How the biaxial strain in the (001) plane sets the maximum atomic spin moment of Cr2GaAuO4 (C2/m)

This section asks which biaxial strain in the (001) plane gives Cr2GaAuO4 (C2/m) a maximum atomic spin moment of 2.633 μB, within 0.004 μB. Each run is a PBEsol calculation in VASP. We can run calculations at -2, -1, 0, +1 and +2 %, and at no other settings.

The search begins at 0 %, with a result of 2.700 μB. The value is above the target. One run alone cannot tell us the direction, so we try −2 % next and obtain 2.712 μB.

That moved away from the target, so we turn around and try +2 %, which yields 2.632 μB. The result falls within the tolerance, which completes the search in three runs.